Our target is a bulk modulus of 133.4 GPa, within 3.0 GPa, among 13 crystals that contain oxygen. Candidates are calculated one at a time with r2SCAN in VASP.

The formation energy of each candidate is known from earlier calculations and is listed below.

```
candidate                  formation energy (eV/atom)
SrNbO3 (cubic perovskite)                      -3.142
Mg4HfSiO8 (F-43m)                              -3.176
TiSi3O8 (Cmmm)                                 -2.958
Ba2NiWO6 (Fm-3m)                               -2.651
MgAl4PbO8 (F-43m)                              -2.833
LaNbSiGeO8 (I-4m2)                             -2.754
Mg2Al3GaO8 (R-3m)                              -3.086
PbSbAsO6 (P312)                                -1.521
Ba2TiPbO6 (P4mm)                               -2.674
Ba2TiNbO6 (Fm-3m)                              -3.333
Si2CO6 (C2)                                    -2.328
ScNbO4 (P2/c)                                  -3.412
MoO3 (P4/nmm)                                  -2.099
```

Earlier results for crystals that contain oxygen show that those with a higher formation energy mostly have a lower bulk modulus, and we use this to guide the choice among them.

The search starts with Si2CO6, which gives 89.6 GPa.

Being below the target, this calls for a candidate with a lower formation energy. TiSi3O8, at -2.958 eV/atom, gives 287.9 GPa.

A linear estimate from the two latest results points to a formation energy around -2.467 eV/atom, and Ba2NiWO6 (-2.651 eV/atom) is the nearest candidate still left. It gives 145.0 GPa.

In short, the search comes up empty. Judging by the results so far and the rule we followed, the wanted crystal should have a formation energy between -2.651 eV/atom and -2.328 eV/atom, but the candidates not yet computed all lie outside this range. The closest value we obtained was 145.0 GPa, for Ba2NiWO6.